**On the share of Se replaced by S required for a given lattice parameter a of HfSe2 (single layer)**

At what share of Se replaced by S does the lattice parameter a of HfSe2 (single layer) reach 3.635 Å, to within 0.006 Å? This question is addressed here by calculations with PBEsol in VASP 6.6.1. The set of settings at which calculations were possible is limited to 0, 25, 62.5, 87.5 and 100 %.

The first calculation, at 25 %, gives 3.678 Å. Being too high, the first value calls for a second run, since the appropriate direction cannot be inferred from one result. At 62.5 %, the value is 3.633 Å. The target is thus reached within the tolerance, and the search ends here.